Finding the pressure that gives Sr2RhO4 (I4/mmm) a chosen volume per atom

Which pressure gives Sr2RhO4 (I4/mmm) a volume per atom of 12.604 Å³? A deviation of up to 0.080 Å³ is accepted. The volume per atom is calculated with MACE-MPA-0 in MACE 0.3.16. Calculations can be done for 0, 5, 10 and 20 GPa and for no other setting.

The first run, at 0 GPa, gives 14.196 Å³. Current value: too high. Because pressure lowers the volume per atom, we move to 10 GPa. Result: 13.226 Å³. A linear estimate from the last two points gives about 16.4 GPa. We run the closest available setting, 20 GPa, and get 12.579 Å³. Close enough to the target of 12.604 Å³. The search ends after three runs.